The pressure at which AgInTe2 (I-42d) reaches a given band gap

At which pressure does the band gap of AgInTe2 (I-42d) reach 0.720 eV, within 0.006 eV? Calculations with GLLB-SC in GPAW answer this. All crystal structures were first relaxed with a different method, namely HSE06, and then used in these calculations. We are restricted to the settings 0, 0.5, 1, 1.5 and 2 GPa, since these are the only ones for which calculations can be run.

At 2 GPa, the starting point, the result is 0.784 eV.

The first run used a setting at one end of the available range, and its value came out too high. Only the settings on one side of it therefore remain, and the next is 1 GPa, which gives 0.724 eV. That is within the tolerance, and the search stops here.